At which share of Si replaced by Ge does the volume per atom of Si (Ia-3) reach 21.03 Å³, within 0.10 Å³? Calculations with Tersoff in LAMMPS answer this. The search is limited to the settings 0, 12.5, 50, 87.5 and 100 %, since runs are possible there and nowhere else.

The search starts at 87.5 %. The result is 20.62 Å³.

This is below the target, and one run cannot tell which way to move. A second run at 50 % gives 19.60 Å³.

That step moved away from the target. So the next run goes the other way, to 100 %. It gives 20.98 Å³.

This result is close enough to the target, so no further run is needed.

The table below lists every run described above, in the order in which it was made.

\begin{tabular}{lr}
\hline
share replaced (\%) & volume per atom (Å³) \\
\hline
87.5 & 20.62 \\
50 & 19.60 \\
100 & 20.98 \\
\hline
\end{tabular}